We look among 13 crystals of space group Cm for one whose effective hole mass is 3.81 mₑ, to within 0.10 mₑ. Each candidate is calculated separately with optB88-vdW in SIESTA 5.4.2.

Here is the band gap of each candidate, known from earlier calculations:

\begin{tabular}{lr}
\hline
candidate & band gap (eV) \\
\hline
B6AsP5 & 1.4 \\
Al2TeSe & 1.1 \\
Al6AsP5 & 1.6 \\
AlIn3N4 & 0.3 \\
GaBiTeSe2 & 0.4 \\
Ga6AsP5 & 1.1 \\
LaScNb2O8 & 2.7 \\
Ga3AlN4 & 2.2 \\
KPH2SO3 & 4.6 \\
Li2HgSnSe3S & 0.8 \\
Al4PN3 & 0.4 \\
NaLiSi4N6 & 4.6 \\
Ga2TeSe & 0.4 \\
\hline
\end{tabular}

Earlier results for crystals of space group Cm show that those with a larger band gap mostly have a larger effective hole mass. That guides the choice here.

The first crystal calculated is Li2HgSnSe3S. Result: 0.38 mₑ.

The value falls short. A larger band gap should help, so KPH2SO3, at 4.6 eV. It gives 6.09 mₑ.

A straight line through the last two results puts the target at a band gap of about 3.1 eV. Of the candidates left, LaScNb2O8 comes nearest, at 2.7 eV, and gives 3.76 mₑ.

With 3.76 mₑ, LaScNb2O8 is within the tolerance. Done after three runs.